Among 10 crystals of space group Cc, we seek one whose band gap equals 4.57 eV within 0.10 eV, evaluating the candidates one after another with LDA in GPAW. The crystal structures used here had been relaxed beforehand with a different method, r2SCAN.

The candidates and their known mean atomic mass are listed below.

| candidate | mean atomic mass (u) |
|---|---|
| AlInS3 | 47.6 |
| SbNO | 50.6 |
| Ga2Se3 | 75.3 |
| GaInTeS2 | 75.3 |
| AsNO | 35.0 |
| SiGeO4 | 27.5 |
| NaH3SeO5 | 18.5 |
| TiSeS | 53.0 |
| SnSeS | 76.6 |
| PNO | 20.3 |

Earlier results for crystals of space group Cc show that those with a higher mean atomic mass mostly have a smaller band gap, and this guided the choice of candidates.

The search starts with TiSeS, for which the band gap is 1.15 eV. Since the result lies below the target, we turn to a crystal with a lower mean atomic mass, namely PNO (20.3 u), which yields 5.00 eV. The straight line through the last two points reaches the target at a mean atomic mass near 24.0 u, and SiGeO4, whose mean atomic mass of 27.5 u is closest among those left, yields 4.54 eV. The search thus ends with this crystal as the one that was sought.